Finding the share of Te replaced by Se that gives BaTe (rock salt) the wanted mean nearest-neighbour distance

To find the share of Te replaced by Se for which the mean nearest-neighbour distance of BaTe (rock salt) equals 3.496 Å within 0.010 Å, we run a series of MACE-MPA-0+D3(BJ) calculations in MACE. The choice is restricted to the settings 0, 25, 50, 75 and 100 %, since runs are possible at these values only.

We start at 50 %, which gives 3.401 Å. The value is below the target. One run alone cannot tell us the direction, so we try 75 % next and obtain 3.352 Å.

A linear estimate from the last two results puts the target near 2 %. We therefore run at 0 %, the closest available setting, and obtain 3.496 Å. Since this lies within the tolerance, no further runs are needed.

The runs discussed so far are gathered below, listed in the sequence in which they were done.

| share replaced (%) | mean nearest-neighbour distance (Å) |
|---|---|
| 50 | 3.401 |
| 75 | 3.352 |
| 0 | 3.496 |